Tuning the minimum direct gap of ZrHfO4 (P-4m2) through the biaxial strain in the (001) plane

At which biaxial strain in the (001) plane does the minimum direct gap of ZrHfO4 (P-4m2) come to 4.65 eV, within 0.03 eV? This question is answered here with SCAN calculations in VASP. All calculations were done on structures that had previously been relaxed with PBE. Only the settings -1.2, 0, +1.2 and +2.4 % were available for the runs.

Starting at 0 %, the calculation returns 4.83 eV. This value is higher than the target, and to find out which way to go a second run was made at -1.2 %, which gives 4.92 eV. From a linear estimate based on the last two runs, the target should be reached at about +2.4 %. Running at the nearest available setting, +2.4 %, gives 4.38 eV. Since the results at 0 % and +2.4 % lie on either side of the target, the next step is +1.2 %, which lies between them and gives 4.64 eV. As this falls within the allowed deviation from 4.65 eV, the search stopped here, having taken four runs in total.